Adjusting the pressure to set the lattice parameter c of BN (Fmm2)

The search concerned BN (Fmm2): at which pressure would its lattice parameter c be 4.3294 Å, within 0.0007 Å? It was carried out with GFN1-xTB in tblite 0.8.0. No settings other than 0, 1, 2, 3 and 4 GPa could be used for the runs.

Starting at 0 GPa, the calculation gave 4.3381 Å.

Because pressure usually shortens the lattice parameters, and the value up to this point was too high, 1 GPa was taken as the next setting. It yielded 4.3343 Å.

A straight line through the two most recent runs met the target at roughly 2.3 GPa. Since 2 GPa was the nearest available setting, it was taken next. It gave 4.3308 Å.

The last step had gone the right way but not far enough, so the next run went further, to 3 GPa, and gave 4.3274 Å.

Although the target of 4.3294 Å lay between the results of the adjacent settings 2 GPa and 3 GPa, neither result fell within the tolerance. 2 GPa came closest, giving 4.3308 Å. Interpolating linearly between the two results, the target would have been reached at about 2.4 GPa.